Using PBEsol in VASP, we calculate the formation energy of 14 crystals of space group P2 one at a time until one comes to -1.86 eV/atom, within 0.10 eV/atom.

From earlier calculations, the mean nearest-neighbour distance of each candidate is already known, and the table below lists these values.

```json
[
  {"candidate": "HfTi2VO8", "mean nearest-neighbour distance (Å)": 1.9199},
  {"candidate": "ZnPb5SeS5", "mean nearest-neighbour distance (Å)": 2.6598},
  {"candidate": "SiGeSnPbO8", "mean nearest-neighbour distance (Å)": 1.8843},
  {"candidate": "ZrTiWSi6", "mean nearest-neighbour distance (Å)": 2.5509},
  {"candidate": "ZnCdMo2O8", "mean nearest-neighbour distance (Å)": 1.8704},
  {"candidate": "ZnCdW2O8", "mean nearest-neighbour distance (Å)": 1.8952},
  {"candidate": "Hg2TeSe", "mean nearest-neighbour distance (Å)": 2.6469},
  {"candidate": "MgZnMo2O8", "mean nearest-neighbour distance (Å)": 1.8579},
  {"candidate": "KNa5Sb2O8", "mean nearest-neighbour distance (Å)": 2.1374},
  {"candidate": "Hf2Ti2CN", "mean nearest-neighbour distance (Å)": 2.1275},
  {"candidate": "TaNbBi2O8", "mean nearest-neighbour distance (Å)": 2.0026},
  {"candidate": "ZrWSi4", "mean nearest-neighbour distance (Å)": 2.5611},
  {"candidate": "HfTiV2O8", "mean nearest-neighbour distance (Å)": 1.9171},
  {"candidate": "AuSbTe2O8", "mean nearest-neighbour distance (Å)": 1.9630}
]
```

Earlier results for crystals of space group P2 show that those with a larger mean nearest-neighbour distance mostly have a higher formation energy, and we use this to guide the choice. For the first candidate, SiGeSnPbO8, the calculation gives -1.69 eV/atom. Too high, so we move to a smaller mean nearest-neighbour distance and try MgZnMo2O8 (1.8579 Å). Its result is -2.14 eV/atom. To bring the result up, we choose ZnCdMo2O8, whose mean nearest-neighbour distance is larger at 1.8704 Å. The calculation gives -1.83 eV/atom. Its value matches the target of -1.86 eV/atom within the tolerance, so this is the crystal the search was meant to find.